### Screening films with (010) faces for a wanted electron affinity

Which of 15 films with (010) faces has an electron affinity of 4.585 eV, within 0.050 eV? The electron affinity is calculated with PBEsol in the unnamed code, one candidate at a time.

Each candidate's band gap, taken from earlier calculations, is listed below.

| candidate | crystal structure | film | band gap (eV) |
|---|---|---|---|
| TiO2(010) | Pnma | 3.7 Å | 3.7 |
| In5Sb2AsP2(010) | Cm | 6.5 Å | 0.3 |
| GaAlP2(010) | Pmc2_1 | 13.3 Å | 1.5 |
| Ga4SbAsP2(010) | Cm | 8.0 Å | 0.9 |
| CuPbAsO4(010) | P-1 | 11.4 Å | 2.0 |
| ThTi2O6(010) | C2/m | 7.6 Å | 3.1 |
| RuAs2(010) | Pnnm | 15.4 Å | 0.2 |
| ZnCd2Hg3Te3S3(010) | Cm | 6.5 Å | 1.0 |
| NaCdSb(010) | Pnma | 9.4 Å | 0.3 |
| Ba3MoO6(010) | C2/m | 6.0 Å | 2.7 |
| Sc5Al5In10As4N16(010) | – | 8 Å, As at the surface | 1.1 |
| AlGa4InAs2P4(010) | Cm | 11.9 Å | 0.8 |
| Ga10Hg5Se6S4(010) | – | 9 Å, S at the surface | 0.9 |
| GeTe2O6(010) | P2_1/c | 13.8 Å | 2.6 |
| Ag2S3(010) | Fdd2 | 12.3 Å | 1.3 |

Among films with (010) faces, a larger band gap has mostly gone with a smaller electron affinity in earlier results, and the choice follows this.

1. First: CuPbAsO4(010), giving 3.652 eV.
2. Below the target, so a smaller band gap is needed: AlGa4InAs2P4(010), at 0.8 eV, gives 4.447 eV.
3. Too low, hence In5Sb2AsP2(010), with band gap 0.3 eV, which is smaller. It gives 4.573 eV.

So this crystal is the one sought.